I looked for the biaxial strain in its plane that brings the density of states near the Fermi level of TaMoSe4 (single layer) to 0.56 states/eV per atom, within 0.01 states/eV per atom, using PBEsol in GPAW 26.7.0. For reference, the setup only allows runs at -2.4, -1.2, 0, +1.2 and +2.4 %.

The first setting tried is 0 %, which gives 0.60 states/eV per atom. That's too high, and from one run there's no telling which way to go, so the second run is at +1.2 %. It gives 0.56 states/eV per atom. That's within the tolerance, so the search is done.